This study seeks the biaxial strain in the (001) plane that brings the mean nearest-neighbour distance of SiC3 (P-4m2) to 1.696 Å, within 0.002 Å, by means of PBEsol calculations with VASP. In the present work, only the settings -2, -1, 0, +1 and +2 % were accessible to calculation.

The first run, at 0 %, gives 1.686 Å. The current value is too low. As stretching a crystal usually moves its atoms apart, the appropriate next setting is +1 %, for which the calculation returned 1.696 Å. This falls within the tolerance, and the search is accordingly concluded.